### SiGe3 (R3m): setting maximum zone-centre phonon frequency without LO shift by biaxial strain in the (11-20) plane

SiGe3 (R3m): the biaxial strain in the (11-20) plane that gives a maximum zone-centre phonon frequency without LO shift of 440 cm⁻¹ within 2 cm⁻¹ is sought. Each run uses Tersoff in LAMMPS. The available settings are -2.4, -1.2, 0, +1.2 and +2.4 %, and no others can be run.

At 0 % the result is 427 cm⁻¹. The value is below target. To find the direction, a second run at -1.2 % gives 441 cm⁻¹. This is within tolerance of the target, so the search ends. An interpolation puts exactly 440 cm⁻¹ at roughly -1.11 %.